### Search among crystals of four elements for a target minimum direct gap

Sought: a crystal among 13 crystals of four elements whose minimum direct gap is 4.75 eV, within 0.07 eV. The minimum direct gap is obtained with PBE+D3(BJ) in GPAW 26.7.0, for one candidate at a time. The structures used here were obtained beforehand by relaxation with PBEsol.

The mean atomic mass of each candidate is already known and is listed below.

| candidate | structure | mean atomic mass (u) |
|---|---|---|
| K2Na2Br2O | I4/mmm | 42.9 |
| Ga2InAsP2 | Imm2 | 65.2 |
| Cs2GeSnI6 | P4/m | 121.9 |
| LiAgSb2F12 | R-3m | 36.6 |
| GaInCu2S4 | I-4 | 55.0 |
| Mg2Zn3CdO6 | P3m1 | 37.8 |
| NaLiHgTe2 | P-4m2 | 97.1 |
| Mg2SiH2O5 | Imm2 | 15.9 |
| BeCdSeS | R3m | 58.1 |
| MgZnCd2Se4 | P3m1 | 78.8 |
| Zn2CdSe2S | P3m1 | 72.2 |
| CdGeH2O4 | Pm | 31.4 |
| Ga3InAs3P | Pm | 72.5 |

A trend known from earlier results for crystals of four elements was used: a higher mean atomic mass mostly goes with a smaller minimum direct gap.

First, Zn2CdSe2S is calculated, giving a minimum direct gap of 1.23 eV.

A crystal with a lower mean atomic mass is required, as the last value is too low. Mg2SiH2O5, whose mean atomic mass is 15.9 u, yields 4.76 eV.

The target 4.75 eV is thereby met, so this crystal was taken as the one looked for.